## Finding a specified band gap among crystals of space group R3m that contain oxygen

This protocol describes a search through 16 crystals of space group R3m that contain oxygen for a band gap of 4.6 eV, within 0.2 eV. The candidates are calculated one by one with GPAW at the PBE0@PBE level. The crystal structures had been relaxed with PBEsol before these calculations.

The following table gives the known mean atomic mass of the candidates.

```
candidate    mean atomic mass (u)
NaPCO                        20.5
NaAsCO                       31.5
MgZnO2                       30.4
GaInCdO4                     51.6
MgZnAl3GaO8                  26.3
SrCa3Al6O13                  25.1
MgAlGa3CdO8                  35.8
KNbO3                        36.0
NaHO                         13.3
Sn3CO8                       41.3
Si3CO8                       18.7
ZrSnPb2O6                    72.0
Ca3AsPO8                     27.2
MgAl3GaCdO8                  29.7
MgGa3InCdO8                  42.0
MgGa2O4                      32.5
```

For crystals of space group R3m that contain oxygen, earlier results indicate that the band gap is mostly smaller when the mean atomic mass is higher. The next candidate is chosen with this in mind.

The first calculation, for MgZnAl3GaO8, gives 6.6 eV.

That is too high, so a crystal with a higher mean atomic mass is next: MgGa3InCdO8, with a mean atomic mass of 42.0 u. It gives 4.2 eV.

A straight line through the last two results puts the target at a mean atomic mass of about 39.4 u. Of the remaining candidates, Sn3CO8 (41.3 u) comes nearest. It gives 2.9 eV.

Against expectation, the value for Sn3CO8 moved away from the target. We keep in mind that the mean atomic mass is only a rough guide and carry on. We are below the target and go to a lower mean atomic mass: the calculation for Ca3AsPO8, with a mean atomic mass of 27.2 u, yields 7.1 eV.

From a linear estimate through the two most recent results, the target should lie at a mean atomic mass of about 35.6 u. The next candidate is MgAlGa3CdO8, with 35.8 u, and it gives 4.9 eV.

Joining the two latest results by a straight line, we expect the target near a mean atomic mass of 37.0 u. We take KNbO3, whose mean atomic mass of 36.0 u is nearest, and obtain 4.7 eV.

Hence this crystal is the one we set out to find, and the search ends.